### ZnSn3O4 (P4mm) and pressure: a step-by-step search for a wanted lattice parameter c

Our question is at what pressure the lattice parameter c of ZnSn3O4 (P4mm) reaches 4.2616 Å, allowing a tolerance of 0.0200 Å. To answer it, we run calculations with PBE+D3(BJ) in GPAW. Only 0, 1.5, 3 and 6 GPa are available as settings for the runs, and any answer must be chosen from among them.

A first run at 3 GPa gives us 4.4088 Å. With a value that is too high, we can use what physics tells us to pick the next setting. In this case pressure usually shortens the lattice parameters, which points toward 6 GPa, and that setting gives 4.2676 Å. This is close enough to 4.2616 Å to count as a match, so no further runs are needed. In total we made two runs.